A target maximum zone-centre phonon frequency without LO shift sought across crystals of three elements

Calculations with SevenNet-0+D3(BJ) in SevenNet 0.13.0 are used to find, among 12 crystals of three elements, one whose maximum zone-centre phonon frequency without LO shift equals 754.6 cm⁻¹ within 20.0 cm⁻¹. One candidate is calculated at a time.

The bulk modulus of each candidate is known from earlier calculations and is listed below.

| candidate | structure | bulk modulus (GPa) |
|---|---|---|
| Lu4Ti3O12 | R-3 | 155.8 |
| MgNb2O6 | P2/c | 90.7 |
| Sn3Se5S | P3m1 | 40.2 |
| Ga2In3Sb5 | C2 | 41.9 |
| CrMoS4 | P-6m2 | 81.5 |
| In2TeSe | P3m1 | 28.7 |
| Ga8As3P5 | Pm | 74.7 |
| Zn3CdO4 | Cm | 128.3 |
| Ga5InTe6 | Cm | 24.5 |
| Sn3Se4S2 | Cm | 36.5 |
| Sn2Se3S | C2/m | 36.7 |
| GaSBr | Pmmn | 26.5 |

Among crystals of three elements, a higher bulk modulus has mostly gone with a higher maximum zone-centre phonon frequency without LO shift in earlier results, and the search uses this as a guide.

The first calculation, for Ga8As3P5, yields 337.0 cm⁻¹. Too low, so the search moves to a higher bulk modulus. Zn3CdO4, with 128.3 GPa, gives 525.3 cm⁻¹. This result is too low. A crystal with a higher bulk modulus is therefore next. This is Lu4Ti3O12, with a bulk modulus of 155.8 GPa. It gives 749.9 cm⁻¹. The search therefore ends with this crystal, having required three runs in total.